Log: screening crystals of space group Pmm2 by density

I want to find which of 11 crystals of space group Pmm2 has a density of 5.868 g/cm³, within 0.300 g/cm³. I calculate the density for one candidate at a time with r2SCAN in GPAW 26.7.0.

The mean atomic mass is already known for every candidate and is listed below.

\begin{tabular}{lr}
\hline
candidate & mean atomic mass (u) \\
\hline
Zn2Hg2SeS3 & 88 \\
CrFeNiPt & 90 \\
Al2GaBN4 & 24 \\
ZrSiC2 & 36 \\
ZrHfV2Si4 & 60 \\
In12CuAg2Au & 116 \\
TaNb3As2P2 & 84 \\
TaWMo2P4 & 85 \\
InCuSeS & 72 \\
TaPtIrW & 188 \\
ZrTiW2Si4 & 77 \\
\hline
\end{tabular}

For crystals of space group Pmm2, earlier results suggest that when the mean atomic mass is higher, the density is mostly higher as well. That guides my next pick.

I started with TaPtIrW and got 20.040 g/cm³.

The result is above the target, so I picked ZrHfV2Si4, with a lower mean atomic mass of 60 u. Result: 6.392 g/cm³.

To bring the value down I chose ZrSiC2, whose mean atomic mass of 36 u is lower. Its result is 4.717 g/cm³.

I am closing this search without a match. Going by the results so far and the rule I used to pick candidates, the crystal I want should have a mean atomic mass between 36 u and 60 u, but none of the untried candidates falls in that range. The closest I got, after three runs, was 6.392 g/cm³, for ZrHfV2Si4.